Among 11 crystals of space group Pa-3, one with a lattice parameter a of 6.1621 Å (tolerance 0.0500 Å) is sought. Candidates are calculated one after the other with PBE+D3(BJ) in GPAW. Known values of the mean atomic mass for the candidates are collected in this table.

| candidate | mean atomic mass (u) |
|---|---|
| SnS2 | 60.94 |
| SiSe2 | 62.01 |
| ZnSe2 | 74.44 |
| TaTe2 | 145.38 |
| ZrTe2 | 115.47 |
| SiS2 | 30.74 |
| VSe2 | 69.63 |
| CuS2 | 42.56 |
| GeS2 | 45.58 |
| BiSe2 | 122.31 |
| RhSe2 | 86.95 |

Since earlier results for crystals of space group Pa-3 show that a higher mean atomic mass mostly goes with a larger lattice parameter a, the mean atomic mass serves as a guide in this search.

A first calculation, for SiS2, yields 5.6881 Å. This is too low, so a crystal with a higher mean atomic mass is next: VSe2, whose mean atomic mass is 69.63 u. It gives 6.1458 Å. Since this is within the tolerance of the target, no further crystals need to be examined.